To find the biaxial strain in the (001) plane that brings the density of LaTi2AgO6 (P4/mmm) to 5.976 g/cm³ (within 0.010 g/cm³), I ran a series of MACE-MPA-0+D3(BJ) calculations in MACE. The only settings I can do runs at are 0, +1.2, +2.4 and +3.6 %.

My first run was at 0 %, which gives 6.154 g/cm³.

So far the value is too high. We know that stretching a crystal usually lowers its density, so the next setting I tried was +2.4 %. It gave 5.982 g/cm³.

Since this is within the tolerance, I ended the search here.